Finding the biaxial strain in the (001) plane that gives YScGa4N6 (Cm) a target mean nearest-neighbour distance

I look for the biaxial strain in the (001) plane at which the mean nearest-neighbour distance of YScGa4N6 (Cm) comes to 1.985 Å, within 0.002 Å, using PBE in Quantum ESPRESSO. Only the settings -2.4, -1.2, 0, +1.2 and +2.4 % can be calculated here.

The first run, at 0 %, gives 2.004 Å. Because stretching a crystal usually moves its atoms apart and the current value is too high, the next setting to try is −1.2 %. It gives 1.995 Å.

From a straight line through the last two points, the target should lie at about −2.5 %. The closest setting I can use is −2.4 %, and it gives 1.985 Å. This result is within the tolerance, which ends the search after three runs.